# Screening crystals that contain zirconium for a target formation energy

Which of 15 crystals that contain zirconium has a formation energy of -3.386 eV/atom, to within 0.100 eV/atom? We calculate the formation energy for one candidate at a time, using LDA in SIESTA 5.4.2.

Here is the mean nearest-neighbour distance of each candidate, as found in earlier calculations.

| candidate | mean nearest-neighbour distance (Å) |
|---|---|
| Zr2HfTi3Al2Ni (Amm2) | 2.6393 |
| ZrHfTa2Si2 (Fmm2) | 2.6300 |
| ZrTaAlC (P-6m2) | 2.3643 |
| ZrPtSe4 (C2/m) | 2.5739 |
| ZrSi2 (Fddd) | 2.6317 |
| CaLi2ZrO4 (P-3m1) | 2.0625 |
| Ba2ZrPbO6 (P4/mmm) | 2.2517 |
| Zr3O (P6_322) | 2.2378 |
| ZrHfTiGeO8 (I-4) | 1.8650 |
| ZrZnIr2 (Heusler) | 2.6922 |
| SrCaZr2O6 (I-42m) | 2.1525 |
| ZrHfO4 (P2_1) | 2.0624 |
| Zr3C (P6_322) | 2.2696 |
| Mg4ZrGeO8 (I-4) | 1.8825 |
| ZrCu (WC type) | 2.7831 |

We can use earlier results for crystals that contain zirconium here: those with a larger mean nearest-neighbour distance mostly have a higher formation energy, so this guides the choice.

Our first calculation is for ZrHfTa2Si2, and it gives -0.710 eV/atom. That is too high, so we pick a crystal with a smaller mean nearest-neighbour distance: CaLi2ZrO4, whose mean nearest-neighbour distance is 2.0625 Å. It gives -2.985 eV/atom. A linear estimate from the last two results suggests a mean nearest-neighbour distance of about 1.9625 Å. Among those left, Mg4ZrGeO8 is nearest at 1.8825 Å. Its result is -2.840 eV/atom. With Mg4ZrGeO8, we have moved away from the target despite the rule of thumb. The mean nearest-neighbour distance alone does not decide the result, and we carry on searching. Since the value is too high, we look for a smaller mean nearest-neighbour distance. ZrHfTiGeO8 has 1.8650 Å, and its result is -3.368 eV/atom. This lies within the tolerance, so we have found our crystal after four runs.